### Pressure and the mean nearest-neighbour distance of Pd2Si (P6_3/mmc)

The task is to find the pressure that brings the mean nearest-neighbour distance of Pd2Si (P6_3/mmc) to 2.525 Å. A deviation of up to 0.001 Å is accepted. We use PET-OMat-S in UPET 0.3.1. The calculations can be done at 0, 1.5, 3, 4.5 and 6 GPa only.

First, a run at 0 GPa. It gives 2.542 Å.

A value that is too high calls for a change of setting. Since pressure usually brings the atoms closer together, the change went toward 3 GPa. This gave 2.533 Å.

By a linear estimate from the last two runs, the target lies near 5.7 GPa. The closest setting is 6 GPa. Its result is 2.523 Å.

The target falls between the values at 3 GPa and 6 GPa. A run at 4.5 GPa, in between, gives 2.528 Å.

The search ends without a match. The settings 4.5 GPa and 6 GPa are neighbours, and the target of 2.525 Å lies between their results. Neither result is within the tolerance. The closest is 6 GPa, with 2.523 Å. A straight line between the two results reaches the target at about 5.4 GPa.